At which pressure does the lattice parameter c of Si5SnC6 (C2) reach 6.183 Å, within 0.009 Å? We answer this with PBEsol calculations in GPAW 26.7.0. Only the settings 0, 5, 10, 15 and 20 GPa are available for runs.

At 0 GPa, the calculation gives 6.322 Å. So far the result is too high. It is known that pressure usually shortens the lattice parameters, so 5 GPa is the next setting to try. It gives 6.272 Å. A straight line through the last two runs reaches the target at about 13.9 GPa. The nearest available setting is 15 GPa, which gives 6.186 Å. This is within the tolerance, so the search ends.